Determination of the strain along [0001] under uniaxial stress that gives MgZn3O4 (P3m1) a prescribed transverse strain

The aim is to establish the strain along [0001] under uniaxial stress for which the transverse strain of MgZn3O4 (P3m1) lies within 0.070 % of 0.332 %. To this end, runs at several settings were made with rigid-ion Morse in LAMMPS. Calculations can be performed only at the following settings: -2, -1, +1 and +2 %.

Starting at +2 %, one obtains −0.678 %. The value obtained so far is too low. Since a crystal that is stretched in one direction usually shrinks across it, the next run is made at +1 %, which gives −0.346 %. A linear estimate from the last two results places the target near −1.0 %. The run is therefore made at −1 %, the closest setting available, and yields 0.343 %. This value lies within the tolerance, so no further runs are needed.

A complete list of the runs, arranged in the order in which they were made, is given below.

```
strain (%)  transverse strain (%)
2                          −0.678
1                          −0.346
−1                          0.343
```